## Adjusting strain along [010] under uniaxial stress to reach a target density in Fe2Ni2Pd3Pt (Amm2)

To find the strain along [010] under uniaxial stress that gives Fe2Ni2Pd3Pt (Amm2) a density of 11.79 g/cm³ (within 0.01 g/cm³), we ran a series of PBEsol calculations in VASP 6.6.1. Only the settings 0, +1.2, +2.4 and +3.6 % can be used here, so any value in between has to be judged from these runs.

Starting at +1.2 %, we obtain 11.83 g/cm³. The current value is too high, and stretching a crystal usually lowers its density. This points to +2.4 % as the next setting. The run gives 11.79 g/cm³. That result is close enough to the target, and the search ends.